At which strain along [111] under uniaxial stress does the transverse strain of Mn4N (Pm-3m) come to 0.466 %, within a tolerance of 0.040 %? To answer this, a series of LDA calculations was run in the unnamed plane-wave code. Calculations are available only at -1.6, -0.8, +0.8 and +1.6 %, so the answer can be given only in terms of these settings.

The search begins at +0.8 %, where the calculation yields −0.212 %. The present value is too low. Given that a crystal that is stretched in one direction usually shrinks across it, the appropriate step is towards −1.6 %, and the run at that setting returned 0.448 %. This falls within the tolerance around the target of 0.466 %, so the search closes after two runs.